**Target Fermi velocity within crystals of space group P-6m2 that contain nitrogen**

Which of these 8 crystals of space group P-6m2 that contain nitrogen has a Fermi velocity of 2.450 ×10⁵ m/s, give or take 0.100 ×10⁵ m/s? We work through them one by one with PBE runs in VASP. Structures come from an earlier relaxation with PBEsol. For guidance, the mean atomic mass of each candidate, already known:

| candidate | mean atomic mass (u) |
|---|---|
| HfNbCN | 74 |
| TiNbN2 | 42 |
| HfMoN2 | 76 |
| VMoN2 | 44 |
| Nb2CN | 53 |
| WMoN2 | 77 |
| ZrMoN2 | 54 |
| TaNbN2 | 75 |

Earlier results for crystals of space group P-6m2 that contain nitrogen show that those with a higher mean atomic mass mostly have a higher Fermi velocity, which helps pick the next candidate.

1. HfMoN2 goes first and gives 2.812 ×10⁵ m/s.
2. Too high, so we chose HfNbCN, with a lower mean atomic mass of 74 u. It gives 6.015 ×10⁵ m/s.
3. The result for HfNbCN goes against the guide, so there is more at play than mean atomic mass. We keep going. Since the value exceeds the target, the next candidate is TiNbN2, whose mean atomic mass is lower at 42 u. Its result is 2.420 ×10⁵ m/s.

So this crystal is the one the search was after. Done after three runs.